The biaxial strain in the (001) plane is sought at which the mean nearest-neighbour distance of Zr3HfO8 (P-4m2) comes to 2.0612 Å (tolerance 0.0020 Å). Method: PBEsol in VASP 6.6.1. The search is restricted to the settings -2.4, -1.6, -0.8 and 0 %.

The run at 0 % comes out at 2.0719 Å.

The current value is too high. As stretching a crystal usually moves its atoms apart, -1.6 % is the setting to try next. It gives 2.0565 Å.

Drawing a straight line through the last two results gives roughly -1.11 %. The closest setting, -0.8 %, yields 2.0643 Å.

Neither -1.6 % nor -0.8 %, adjacent settings whose results straddle 2.0612 Å, is within the tolerance. The nearer result is that of -0.8 %, 2.0643 Å, and interpolating between the two gives roughly -1.12 %.